# MgSn2Pb3Se6 (P3m1): transverse strain as a function of strain along [11-20] under uniaxial stress

The question is at which strain along [11-20] under uniaxial stress the transverse strain of MgSn2Pb3Se6 (P3m1) reaches −0.53 %, within 0.07 %. Calculations with SevenNet-l3i5 in SevenNet answer it. Each run must use one of the settings -2, -1, +1 and +2 %.

The first run, at −1 %, gives 0.34 %.
The value so far is too high. It is known that a crystal that is stretched in one direction usually shrinks across it. The next setting is chosen on the side this points to. That setting is +1 %. It gives −0.34 %.
By a linear estimate, the target lies near +1.6 %. The next run uses +2 %, which is nearest. It gives −0.68 %.
The settings +1 % and +2 % are neighbours among those available. The target of −0.53 % lies between their results. Neither result is within the tolerance. The closer of the two is +2 %, with −0.68 %. A straight line between the two results reaches the target at about +1.6 %.